For GaAlN2 (Cm), the task is to find the biaxial strain in the (100) plane at which the minimum direct gap comes to 4.824 eV, give or take 0.020 eV. The runs were done with PBE0@PBE in GPAW 26.7.0. The crystal structures themselves had been relaxed beforehand with a different method, PBEsol. Keep in mind that we can only run the calculations at -2, -1, 0, +1 and +2 %, so the answer has to be one of those settings.

At 0 %, the starting point, the result is 4.979 eV.
Too high so far. To see which way the value moves, a second run was made at +1 %, with the result 4.816 eV.
This is close enough to the target of 4.824 eV, and the search ends after two runs.
Exactly 4.824 eV would lie at about +0.95 %, judging by interpolation between the runs.